Targeting a specified mean nearest-neighbour distance in MgZn4O5 (R3m) through control of biaxial strain in the (0001) plane

This search seeks the biaxial strain in the (0001) plane for which MgZn4O5 (R3m) has a mean nearest-neighbour distance of 2.0110 Å, with a tolerance of 0.0005 Å. Each run is a PBE calculation performed in VASP. Within this study, a crystal can be evaluated at 0, +1.5, +3 and +4.5 % only.

The initial setting is 0 %. This gives 1.9988 Å. The result up to this point is too low. Given that stretching a crystal usually moves its atoms apart, the setting +1.5 % is examined next. It gives 2.0071 Å. The last step brought the value closer but fell short, so the setting is advanced to +4.5 %. The result is 2.0121 Å.

The results at +1.5 % and +4.5 % enclose the target. The intermediate setting +3 % is therefore tried, with the result 2.0109 Å. The result lies within the tolerance, so the search is concluded. Interpolating between the calculated points, the setting for exactly 2.0110 Å is estimated at about +3.13 %.